At which biaxial strain in the (001) plane does the mean nearest-neighbour distance of AlGa2As3 (I-4m2) come to 2.450 Å, within 0.002 Å? I answered this with GFN1-xTB calculations in tblite. The settings are limited to -2.4, -1.2, 0, +1.2 and +2.4 %, so any run has to use one of them.

At 0 %, the first run gave 2.459 Å. At this point the result was too high. It is known that stretching a crystal usually moves its atoms apart, and that told me which side to search on. The next setting was -1.2 %, with a result of 2.450 Å. Since this lies within the tolerance, no further runs were needed. The search took two runs in total.